Calculations with PBEsol in FLEUR MaX-R8.1 are used to determine the biaxial strain in the (0001) plane at which the minimum direct gap of SrMg2N2 (P-3m1) equals 1.875 eV, within 0.009 eV. The settings at which a calculation may be performed are restricted to -0.8, 0, +0.8 and +1.6 %.

The first run, at 0 %, gives 1.828 eV. The value falls short of the target, but one run does not show which way to go. A further run at +1.6 % is made, and 1.704 eV is obtained. From a linear estimate based on the last two results, the target should be reached near -0.61 %. The run is therefore made at -0.8 %, the closest setting available, and 1.881 eV is obtained. Since this lies within the tolerance, no further run is needed.